How the biaxial strain in the (0001) plane sets the density of states near the Fermi level of CsTiBr3 (P6_3/mmc)

At which biaxial strain in the (0001) plane does the density of states near the Fermi level of CsTiBr3 (P6_3/mmc) reach 0.559 states/eV per atom, within 0.004 states/eV per atom? We answer this with PW91 calculations in SIESTA. The crystal structures had been relaxed beforehand with PBEsol. We can run calculations at 0, +1, +2 and +3 %, and at no other settings.

Our first run is at 0 % and gives 0.595 states/eV per atom. With the first run already at an end of the range and its value too high, there was just one direction left to go. Moving that way to +1 % gave 0.560 states/eV per atom. With the result inside the tolerance around the target of 0.559 states/eV per atom, the search is complete.